## Tuning the volume per atom of GaInAs2 (R3m) by biaxial strain in the (0001) plane

At which biaxial strain in the (0001) plane does the volume per atom of GaInAs2 (R3m) come to 25.239 Å³, within 0.040 Å³? Calculations with PET-OMAD-S, run in UPET 0.3.1, are used to settle this. Calculations are limited to a fixed set of settings, namely -1, -0.5, 0, +0.5 and +1 %.

The search begins at 0 %, where the calculation gives 25.512 Å³. The latest result is too high. The next setting is taken from the side indicated by the fact that stretching a crystal usually gives it more volume, so the search proceeds to −1 %, where the value is 25.139 Å³. A linear estimate based on the last two runs gives about −0.73 %, and the run at the nearest available setting, −0.5 %, results in 25.321 Å³. Because the results for the neighbouring settings −1 % and −0.5 % bracket the target of 25.239 Å³ without either lying within the tolerance, no setting is selected. The nearer one is −0.5 %, which gives 25.321 Å³. A straight line through both results meets the target at approximately −0.73 %.

The table below lists every run described above, in the order in which it was made.

```
strain (%)  volume per atom (Å³)
0                         25.512
−1                        25.139
−0.5                      25.321
```